The bulk modulus of crystals that contain gallium: locating a target value

We have 14 crystals that contain gallium. We look for one with a bulk modulus of 181.4 GPa, within 5.0 GPa. Each candidate is calculated separately with MACE-MPA-0+D3(BJ), using MACE.

From earlier calculations, each candidate has a known formation energy. The table gives them.

\begin{tabular}{lrr}
\hline
candidate & structure & formation energy (eV/atom) \\
\hline
Al2GaSbAsP & P1 & -0.318 \\
GaIn7Te4Se4 & Pm & -0.375 \\
Al4GaSb4P & R3m & -0.137 \\
Sc5GaN6 & P-6m2 & -1.694 \\
Li2AlGaO4 & Pc & -2.581 \\
GaInSeS & P-6m2 & -0.565 \\
Sc4Al2GaInO12 & R3 & -3.139 \\
Y2GaInS6 & P-6m2 & -1.371 \\
YAl2Ga2InN6 & P1 & -0.997 \\
GaInAsN & Cm & -0.063 \\
GaIn3As2P2 & P-4m2 & -0.211 \\
Ga5InAs5P & Cm & -0.295 \\
AlGaInP3 & C222\_1 & -0.372 \\
GaAlSb2 & Cm & -0.103 \\
\hline
\end{tabular}

To choose, we look at earlier results for crystals that contain gallium. There, a lower bulk modulus mostly goes with a higher formation energy.

The search begins with Li2AlGaO4, which gives 95.7 GPa.

The value is below the target. The next candidate should have a lower formation energy. We take Sc4Al2GaInO12, whose formation energy is -3.139 eV/atom. The result is 180.9 GPa.

This is the crystal sought. We found it after two runs.